For Li2TaSbO6 (R3), we search for the shear strain between [0001] and [11-20] at which the static permittivity equals 24.04 within 0.10. All runs use PBEsol in VASP 6.6.1. The set of possible settings consists of 0, +1.5, +3 and +4.5 % and nothing in between.

We start at 0 % and obtain 23.28.

The first run uses the extreme setting and gives a value that is too low. Only settings on one side remain, so the search moves to +3 %, which gives 23.73.

A straight line through the last two runs reaches the target at about +5.1 %. The nearest available setting, +4.5 %, gives 24.31.

Neither +3 % nor +4.5 % gives a result within the tolerance, although the target 24.04 lies between them and no setting exists in between. The best available choice is +4.5 %, with 24.31. A linear estimate puts the target near +3.8 %.

Here are all the runs from the steps above, listed in the order in which they run.

```
strain (%)  static relative permittivity
0                                  23.28
3                                  23.73
4.5                                24.31
```